Target maximum zone-centre phonon frequency without LO shift in crystals that contain boron

The task is to find, among 9 crystals that contain boron, one with a maximum zone-centre phonon frequency without LO shift of 591 cm⁻¹, within 20 cm⁻¹. Candidates are calculated one by one with MACE-MPA-0 in MACE. We start from earlier calculations of the mean nearest-neighbour distance. The table gives it for every candidate.

```
candidate,structure,mean nearest-neighbour distance (Å)
Ni6Pb2B,P-62m,2.29
CeB5C,P4mm,1.80
Sc2In3B3N8,Pm,1.79
BPS4,I-4,1.96
AlGaBP3,P3m1,2.18
Mo3B,Cmcm,2.33
In3B2As3P2,R3m,2.30
Hf2BC,R-3m,2.35
B6Sb5As,Cm,2.23
```

The choice is guided by earlier results. For crystals that contain boron, a larger mean nearest-neighbour distance mostly means a lower maximum zone-centre phonon frequency without LO shift.

The first candidate is Sc2In3B3N8. Its maximum zone-centre phonon frequency without LO shift comes out at 948 cm⁻¹.

The result is above the target, so we pick a crystal with a larger mean nearest-neighbour distance. This is BPS4, with 1.96 Å. It yields 579 cm⁻¹.

This is within the tolerance. The search is complete.